# Picking a crystal by net spin moment per atom from crystals of space group P4mm

I look among 10 crystals of space group P4mm for one with a net spin moment per atom of 0.242 μB, to within 0.040 μB. Each candidate is calculated in turn with PBE in VASP. I collect the density of states near the Fermi level of each candidate from earlier calculations in the table below.

| candidate | DOS within 0.2 eV of the Fermi level (states/eV per atom) |
|---|---|
| MnCoPtRu | 1.098 |
| MnIrBi2O6 | 0.365 |
| Al2CoNi2Pt | 0.839 |
| MnFeCoPd | 0.942 |
| BaZrRuPbO6 | 0.317 |
| FeNiPtMo | 0.841 |
| ZrMnInAu | 0.772 |
| Co3Ni3Cu2 | 1.211 |
| Hf2CrMoN4 | 0.469 |
| Mg2ZnCuO4 | 0.205 |

My choice follows earlier results for crystals of space group P4mm, in which a higher density of states near the Fermi level mostly came with a larger net spin moment per atom.

I begin with ZrMnInAu and get 0.718 μB.

Too high, so next a crystal with a lower density of states near the Fermi level: Hf2CrMoN4, at 0.469 states/eV per atom. It gives 0.403 μB.

Taking the last two results as a straight line, the target lies at a density of states near the Fermi level near 0.314 states/eV per atom, so I calculate BaZrRuPbO6 (0.317 states/eV per atom) next: 0.215 μB.

This is the crystal I was looking for, and the search ends after three runs.